## Searching crystals of space group Cm that contain nitrogen for a wanted band gap

In this part we want to find which of 10 crystals of space group Cm that contain nitrogen has a band gap of 1.0 eV, within 0.1 eV. The band gap is calculated for one candidate at a time with PBE in GPAW. We did not relax the structures in this step. They had already been relaxed with PBEsol.

We already have the mean atomic mass for all candidates. It is given in the following table.

```
candidate,mean atomic mass (u)
ScIn3N4,56
Sc2AsN,45
ZrHf2TiN4,69
Ga4AsN3,49
TiMoCN,42
ZrHf5Ga2N2,115
AlGaInN3,42
AlGa2BN4,29
Ga2AsN,57
YSc2Ga3N6,39
```

To pick candidates, we used a trend from earlier results for crystals of space group Cm that contain nitrogen. There, a higher mean atomic mass mostly comes with a smaller band gap.

For Ga2AsN, our first candidate, we get a band gap of 0.5 eV. This is too low, so next we tried a crystal with a lower mean atomic mass: Sc2AsN, whose mean atomic mass is 45 u. It gives 1.0 eV. This crystal fits the target of 1.0 eV, and the search ends after two runs.